## Finding the shear strain between [001] and [110] that gives SrSe (rock salt) the wanted band gap

Problem: at which shear strain between [001] and [110] does the band gap of SrSe (rock salt) reach 1.796 eV, to within 0.004 eV? We answer this with LDA calculations in VASP. Keep in mind that calculations are available only at 0, +1.2, +2.4 and +3.6 %, so the answer has to be one of these settings.

At 0 %, the first calculation yields 1.878 eV. Result of the first run, at an extreme setting: too high. Settings on one side are therefore excluded, and +2.4 % is run next. It gives 1.825 eV.

A linear estimate from the last two points puts the target near +3.7 %. We take the closest setting, +3.6 %, and obtain 1.796 eV. That is within the tolerance, which ends the search after three runs.

The table below lists all runs described above, in the order in which they were made.

| strain (%) | band gap (eV) |
|---|---|
| 0 | 1.878 |
| 2.4 | 1.825 |
| 3.6 | 1.796 |